# Matching a wanted density of states near the Fermi level within films that contain zirconium

The goal is a crystal with a density of states near the Fermi level of 1.035 states/eV per atom. A deviation of up to 0.030 states/eV per atom is accepted. There are 12 films that contain zirconium to choose from. We calculate them one by one with r2SCAN in the unnamed code. The following table lists the mean nearest-neighbour distance of the candidates. All values come from earlier calculations.

| candidate | crystal structure | film | mean nearest-neighbour distance (Å) |
|---|---|---|---|
| Th3ZrNi4(100) | – | 14 Å, Zr at the surface | 2.6891 |
| ZrTi2N3(10-10) | P-3m1 | 5.3 Å | 1.9474 |
| Zr2Sb(100) | I4/mmm | 8.2 Å | 2.9372 |
| Zr2Al(101) | I4/mcm | 8.5 Å | 2.8115 |
| ZrB2(10-11) | P6/mmm | 8.6 Å | 2.0145 |
| ZrC(110) | rock salt | 8.3 Å | 2.2668 |
| ZrHfSn(10-10) | P-62m | 13.3 Å | 2.9111 |
| Zr2N(100) | rutile | 8.1 Å | 2.2212 |
| Zr4S3N(10-10) | – | 12 Å, N at the surface | 2.4787 |
| Zr2Cu(001) | I4/mmm | 16.6 Å | 2.8326 |
| Zr2AlC(11-20) | P6_3/mmc | 4.9 Å | 2.3235 |
| ZrHfSi2(100) | – | 11 Å, Zr at the surface | 2.6090 |

Among films that contain zirconium, earlier results link a larger mean nearest-neighbour distance to a higher density of states near the Fermi level in most cases. This guides the search.

1. We start with Zr2AlC(11-20). The calculated density of states near the Fermi level is 0.797 states/eV per atom.
2. This is too low. So a crystal with a larger mean nearest-neighbour distance is next: ZrHfSi2(100), with a mean nearest-neighbour distance of 2.6090 Å. It gives 0.454 states/eV per atom.
3. The result for ZrHfSi2(100) moved away from the target. This goes against the rule of thumb. So the mean nearest-neighbour distance is not all that counts. The search goes on. Since the result is too low, Zr2Sb(100) comes next. Its mean nearest-neighbour distance of 2.9372 Å is larger. The calculation gives 1.044 states/eV per atom.

This crystal meets the target of 1.035 states/eV per atom. No more candidates need testing.